### Dependence of the electron affinity of Cd2SeS (P3m1) on thickness of a film with (11-20) faces

The aim is to find the thickness of a film with (11-20) faces at which the electron affinity of Cd2SeS (P3m1) reaches 4.24 eV, within 0.03 eV. Calculations with PBEsol in VASP are used to answer this. Calculations are available only at 4.2, 6.3, 8.4 and 10.5 Å, so the question can be answered only for these settings.

For the first run, at 4.2 Å, the value obtained is 3.75 eV. Because the opening run at the extreme end of the range already produced a value below the target, the search could move in one direction only. At 6.3 Å the result was 4.06 eV. Although the last step went the right way, it fell short, so the next run is made further on at 8.4 Å. It yields 4.26 eV. With this value inside the tolerance, no further runs are needed.